# Selecting from crystals that contain carbon by density

Which of 15 crystals that contain carbon has a density of 9.585 g/cm³, within 0.400 g/cm³? To answer this, we calculate the density with PBEsol in the unnamed plane-wave code, one candidate at a time.

The following table lists the candidates together with their mean atomic mass, which is already known.

| candidate | structure | mean atomic mass (u) |
|---|---|---|
| Li4TiCO6 | C2 | 15.30 |
| Ta2CrC3 | Immm | 74.99 |
| Si4Ge5Sn2C | P3m1 | 60.41 |
| Ta2SiC | Pmm2 | 100.50 |
| YRh3C | Pm-3m | 81.93 |
| La2C2SO | Cm | 58.32 |
| Ta3VCN3 | P3m1 | 80.98 |
| Si6Ge7Pb2C | P3m1 | 68.96 |
| La4C4SO3 | Cm | 56.98 |
| Nb2W2CN | P4mm | 96.58 |
| Hf3WC4 | P4/mmm | 95.92 |
| HfWC2 | P-3m1 | 96.59 |
| Hf2V2CN3 | C2/m | 64.11 |
| HfNb2C3 | P-3m1 | 66.72 |
| Ti2TaC2N | P-3m1 | 52.45 |

The choice is guided by earlier results for crystals that contain carbon. In these, a higher mean atomic mass mostly comes with a higher density. We begin with La2C2SO. Its density comes out as 4.763 g/cm³. As the value falls short of the target, a crystal with a higher mean atomic mass is chosen next. This is YRh3C, at 81.93 u, and the result is 9.712 g/cm³. That is close enough to 9.585 g/cm³, and the search ends with this crystal.